Calculations with PBE, performed in VASP 6.6.1 for one candidate at a time, are used to find which of 13 crystals of space group P4/nmm has a longitudinal speed of sound of 5.379 km/s to within 0.100 km/s. The table below lists the mean nearest-neighbour distance of the candidates, taken from earlier calculations.

| candidate | mean nearest-neighbour distance (Å) |
|---|---|
| AgIr | 2.710 |
| LaHS | 2.651 |
| ZrSiSe | 2.694 |
| ZrSiS | 2.616 |
| ZrSiO | 2.252 |
| InAlN2 | 2.050 |
| KMgSb | 3.178 |
| NaAgTe | 3.032 |
| MgAgSb | 2.929 |
| ZrSiTe | 2.792 |
| ZrCoP2 | 2.440 |
| NaLaSO | 2.568 |
| HfTiN2 | 2.122 |

Among crystals of space group P4/nmm, a larger mean nearest-neighbour distance has in earlier results mostly gone with a lower longitudinal speed of sound, and the selection is guided accordingly.

1. The first candidate is AgIr, with a calculated longitudinal speed of sound of 4.115 km/s.
2. As the result falls short of the target, the next candidate should have a smaller mean nearest-neighbour distance. ZrCoP2, at 2.440 Å, is chosen and yields 6.679 km/s.
3. A linear estimate from the last two results places the target near a mean nearest-neighbour distance of 2.577 Å. The nearest remaining candidate is NaLaSO, with 2.568 Å, which yields 4.592 km/s.

On the basis of the results so far and the rule that guided the search, the wanted crystal should have a mean nearest-neighbour distance between 2.440 Å and 2.568 Å. None of the remaining untried candidates lies in that range, so the search ends here without a match. The closest result was that of NaLaSO, with 4.592 km/s.